Using LDA in SIESTA, we calculate the Debye temperature of 8 crystals of space group R-3m that contain selenium in sequence until one reaches 231.95 K within 2.00 K.

The following table gives the known mean atomic mass of every candidate.

```
candidate,mean atomic mass (u)
InAgSe2,95.2
Pb2TeSe,155.2
CaPbSe2,101.3
SrPbSe2,113.2
CdPbSe2,119.4
MgPbSe2,97.4
Ge2SeS,64.1
Sn2TeSe,111.0
```

The choice of the next candidate follows a trend seen in earlier results for crystals of space group R-3m that contain selenium: a higher mean atomic mass mostly accompanies a lower Debye temperature.

The first candidate is CaPbSe2, with a Debye temperature of 253.11 K.

Since the value lies above the target, we choose Sn2TeSe, a crystal with a higher mean atomic mass (111.0 u). It returns 244.20 K.

The last two results, joined by a straight line, point to a mean atomic mass of roughly 124.3 u. CdPbSe2, with 119.4 u, is nearest among those left and returns 219.39 K.

Linear estimation gives a mean atomic mass of about 115.1 u for the target. Among the candidates left, SrPbSe2 lies nearest at 113.2 u, and its result is 230.55 K.

After four runs, SrPbSe2 satisfies the target with a value of 230.55 K.